**Finding the biaxial strain in the (001) plane that gives Al2CoPt (P4/mmm) a target volume per atom**

At which biaxial strain in the (001) plane does the volume per atom of Al2CoPt (P4/mmm) come to 13.29 Å³, within 0.01 Å³? Calculations with CHGNet 0.3.0 in the chgnet package answer the question. For this question, the data set offers runs at -1, 0, +1 and +2 % and nowhere else.

The first run, at -1 %, gives 13.09 Å³.
The value so far is too low. Since stretching a crystal usually gives it more volume, the search moves to 0 %, which gives 13.17 Å³.
The last step goes the right way but not far enough, so the next run moves on to +1 %. It gives 13.23 Å³.
The last two runs, joined by a straight line, point to about +2.0 %. The closest available setting, +2 %, gives 13.29 Å³.
The result is close enough to the target, and no further run is needed.